# Thickness of a film with (110) faces as a control on the band gap of Cs2PtBr6 (Fm-3m)

This exercise finds the thickness of a film with (110) faces giving Cs2PtBr6 (Fm-3m) a band gap of 1.522 eV, within 0.030 eV. All runs are PBEsol calculations in SIESTA. The calculations can be set up for the following settings and no others: 3.8, 7.5, 11.3 and 15 Å.

The first run, at 3.8 Å, gives 1.736 eV. The first result, taken at an end of the range, was too high. This leaves only one direction open. Running with 7.5 Å gives 1.522 eV. This falls within the tolerance. The search is complete after two runs.